Goal: a Young's modulus of 372.69 GPa, within 10.00 GPa, among 14 crystals of two elements. Candidates are run singly with PBE in GPAW.

For each candidate, the mean nearest-neighbour distance is available from earlier calculations. The values are as follows.

| candidate | structure | mean nearest-neighbour distance (Å) |
|---|---|---|
| ZnSe | zinc blende | 2.4820 |
| ScSi3 | Cu3Au type | 2.8054 |
| LiBr | rock salt | 2.7568 |
| Si3N4 | I-43d | 1.7613 |
| VAg3 | Cu3Au type | 2.9196 |
| Rb2Te | antifluorite | 3.7195 |
| PtRe | Pmma | 2.7114 |
| Ni3Ge | Cu3Au type | 2.5294 |
| Ag3Hg | Cu3Au type | 2.9903 |
| AgPb | CsCl type | 3.1672 |
| YTe | zinc blende | 2.9672 |
| HfO2 | P4_2/nmc | 2.0814 |
| NaBr | P6_3/mmc | 2.9214 |
| CuRu | CsCl type | 2.5624 |

Among crystals of two elements, a larger mean nearest-neighbour distance has mostly gone with a lower Young's modulus in earlier results. The search uses this to choose candidates.

ZnSe is calculated first and gives 70.94 GPa.

The value is too low. Si3N4, whose mean nearest-neighbour distance is smaller at 1.7613 Å, gives 366.76 GPa.

That meets the target within the tolerance. This crystal is the one sought, and the search ends here.